Biaxial strain in the (001) plane and the mean nearest-neighbour distance of MgCoO2 (Pmc2_1)

We seek the biaxial strain in the (001) plane at which MgCoO2 (Pmc2_1) has a mean nearest-neighbour distance of 1.972 Å, within 0.001 Å. The answer comes from rigid-ion Morse calculations in LAMMPS. The calculations can be done at -2.25, -1.5, -0.75 and 0 % only.

The search begins at 0 %, with a result of 1.981 Å. The value so far is too high. It is known that stretching a crystal usually moves its atoms apart. The next run therefore used −0.75 % and gave 1.977 Å. By a linear estimate from the last two runs, the target lies near −1.69 %. The closest setting is −1.5 %. Its result is 1.972 Å. The result lies within the tolerance. No further runs are needed.